Finding the thickness of a film with (001) faces that gives KF (rock salt) a chosen electron affinity

Here the thickness of a film with (001) faces serves as the setting to be tuned. The goal is an electron affinity of 0.76 eV for KF (rock salt), within 0.01 eV, as calculated with PBE+D4 in CP2K. The crystal structures had been relaxed with PBEsol before these calculations. Runs could be carried out at 5.3, 10.6, 16 and 21.3 Å and at no other setting.

A first calculation is made at 10.6 Å. It yields 0.67 eV. This value is too low. A single run does not show which way to go, so a second run is made at 16 Å. It gives 0.65 eV. The change led away from the target. Reversing direction, the next run is at 5.3 Å. It gives 0.76 eV. The result meets the target of 0.76 eV within the tolerance. No further run is needed, and the search ends after three runs.